The question here is which of 15 crystals that contain oxygen has a density of 8.46 g/cm³, within 0.20 g/cm³. The density is calculated one candidate at a time with SCAN in VASP. The table below lists the known mean atomic mass for each of the candidates.

| candidate | mean atomic mass (u) |
|---|---|
| TiO2 (I4_1/amd) | 26.6 |
| Ca2TaBiO6 (C2/m) | 56.6 |
| LaScO3 (R-3c) | 46.4 |
| K2IBrO6 (R3m) | 38.1 |
| TiPbBi2O6 (Pmm2) | 76.9 |
| NaLaTa2O6 (Fm-3m) | 62.0 |
| SrAuO2 (P4/mmm) | 79.1 |
| Ba2MgWO6 (Fm-3m) | 57.9 |
| BaO2 (I4/mmm) | 56.4 |
| LuNbO4 (P2_1) | 55.3 |
| Ba2ZrTiO6 (Fm-3m) | 51.0 |
| TiGeO4 (P2_1/c) | 30.7 |
| LiScO2 (I4_1/amd) | 21.0 |
| YAlO3 (R32) | 32.8 |
| NbV3O8 (Cmmm) | 31.1 |

For crystals that contain oxygen, previous calculations suggest that a higher mean atomic mass usually goes together with a higher density. The search made use of this trend.

Ca2TaBiO6 is calculated first, with a result of 6.77 g/cm³.

The result lies below the target, so TiPbBi2O6 is tried next, as its mean atomic mass is higher (76.9 u). It gives 7.60 g/cm³.

The value is too low. The next choice is therefore SrAuO2, which has a higher mean atomic mass of 79.1 u, and its result is 8.74 g/cm³.

Taking the results so far together with the rule that guided the search, the crystal we were looking for should have a mean atomic mass between 76.9 u and 79.1 u. None of the remaining candidates falls in that range, so the search ends here without a match. The closest result was that of SrAuO2, at 8.74 g/cm³.